Selecting a crystal by volume per atom from among crystals of space group P3m1 that contain phosphorus

This workflow searches 12 crystals of space group P3m1 that contain phosphorus for a volume per atom of 25.04 Å³, accepting results within 0.50 Å³. Each candidate is calculated in turn with MACE-MPA-0 in MACE 0.3.16.

For all candidates, the mean atomic mass is available in advance:

| candidate | mean atomic mass (u) |
|---|---|
| Ga4AsPN2 | 51.6 |
| Ga2BP3 | 40.5 |
| AlGa5PN5 | 39.7 |
| Al2PN | 24.7 |
| AlB2As2P | 38.2 |
| Li3Cu3AsP | 39.7 |
| InB2As2P | 52.9 |
| Al2InP3 | 43.6 |
| B6Sb2P3N | 34.6 |
| GaIn2P3 | 65.4 |
| In2TlP3 | 87.8 |
| GaB2As2P | 45.4 |

Earlier results for crystals of space group P3m1 that contain phosphorus show that those with a higher mean atomic mass mostly have a larger volume per atom, and this guides the choice of the next candidate. The calculation for Li3Cu3AsP, the first candidate, yields a volume per atom of 14.05 Å³. The last result is short of the target, so the search moves to In2TlP3, which has a higher mean atomic mass (87.8 u). It returns 27.11 Å³. As the value exceeds the target, a crystal with a lower mean atomic mass is chosen next. This is InB2As2P, at 52.9 u, and the result is 17.21 Å³. Since the value is too low, GaIn2P3 is tried next because of its higher mean atomic mass of 65.4 u. Its result is 24.84 Å³. With this result inside the tolerance, the crystal sought has been found.